Among 13 crystals that contain nickel, which one has a maximum atomic spin moment of 3.596 μB, within 0.100 μB? We calculate the maximum atomic spin moment one candidate at a time with revTPSS in VASP 6.6.1.

To start with, this is the density of states near the Fermi level of each candidate from earlier calculations:

```
candidate	structure	DOS within 0.2 eV of the Fermi level (states/eV per atom)
NiPd	WC type	1.818
Ni3Pt	P2/m	1.231
Fe3NiN	Pm-3m	0.841
CoNiRu	Cm	1.222
MnNi3	Cu3Au type	0.828
FeNi3	Cu3Au type	0.694
NiRh	R-3m	1.480
MnFeNiPd	P4mm	0.635
Ni3Pt	Cu3Au type	1.434
NiO	rock salt	0.211
FeNi	CsCl type	1.397
CoNiB	Fmmm	0.799
MnFeNiPt	P4mm	0.650
```

So, going by earlier results for crystals that contain nickel, a higher density of states near the Fermi level mostly means a smaller maximum atomic spin moment, and that is how the candidate is chosen. First up is NiRh, which gives 0.786 μB. Since that is too low, MnFeNiPd, with a lower density of states near the Fermi level of 0.635 states/eV per atom, is next. Result: 3.617 μB. That settles it: this crystal is the one we were looking for.